Our task is to locate the shear strain between [1-100] and [0001] that brings the maximum zone-centre phonon frequency without LO shift of SiO2 (P3_221) to 1124.6 cm⁻¹, within 1.0 cm⁻¹, by means of PET-OMAD-S calculations in UPET. Runs may be carried out at 0, +2.25, +4.5 and +6.75 %, and at no other settings.

We begin at +6.75 %, which yields 1151.4 cm⁻¹.

The first run was made at the extreme setting, and the value obtained is too high. Only settings on one side remain, so +4.5 % is taken next. It gives 1139.9 cm⁻¹.

A straight line through the last two runs reaches the target at about +1.5 %. The nearest available setting is +2.25 %, which gives 1130.5 cm⁻¹.

From a linear estimate based on the last two runs, the target should be reached at about +0.8 %. The run at 0 %, the nearest possible setting, gives 1125.1 cm⁻¹.

This agrees with the target within the tolerance, and the search concludes.

The table that follows records each of the preceding runs, listed in the order in which they were carried out.

```
strain (%)  max. phonon at Γ, no LO shift (cm⁻¹)
6.75                                      1151.4
4.5                                       1139.9
2.25                                      1130.5
0                                         1125.1
```